Using PBEsol in CP2K, the number of layers is varied until the band gap of WSeS (R3m) lies within 0.060 eV of 0.180 eV. Before these calculations, all structures were relaxed with PBE+D3(BJ). Only the settings 1, 2, 3 and 5 layers were available for the runs.

Starting at 5 layers, the calculation gives 0.000 eV.

With the first setting already at the limit of the range and its result too low, every remaining candidate lies on one side. Next in line is 3 layers, with a result of 0.158 eV. Here the target of 0.180 eV is met within the tolerance, after two runs in total.